Search among crystals that contain silicon for a given Young's modulus

A search is made among 14 crystals that contain silicon for a Young's modulus of 159.0 GPa, within 5.0 GPa. One candidate at a time is calculated, with SevenNet-0 in SevenNet.

The candidates and their volume per atom, taken from earlier calculations:

```
candidate           volume per atom (Å³)
MgSi2Ge2Sn3N8 (P1)                13.405
Si9Sn (I-4)                       21.476
Si6GeC3 (Cm)                      14.166
Ca2MnFeSi2 (P-4m2)                19.494
SiCO4 (P2)                         9.923
SiGeSn2O8 (C2)                    17.652
WSiC2 (P6_3mc)                    11.581
ZrHfRe2Si2 (P-62m)                16.124
Si4Ge5Pb (Imm2)                   24.035
LiCoIrSi (F-43m)                  11.556
Si3SnO8 (C2)                      16.543
Mg2SiSnN4 (Pc)                    12.559
HfCo2NiSi4 (Pm)                   13.268
SnSiO4 (C222_1)                   17.794
```

Earlier results for crystals that contain silicon show that those with a larger volume per atom mostly have a lower Young's modulus. This was used to guide the choice. Si3SnO8 is calculated first. Its Young's modulus comes out as 43.5 GPa. The result is too low, so a crystal with a smaller volume per atom is taken next: SiCO4, with 9.923 Å³. It gives 161.1 GPa. This crystal matches the target, so the search is stopped. Total: two runs.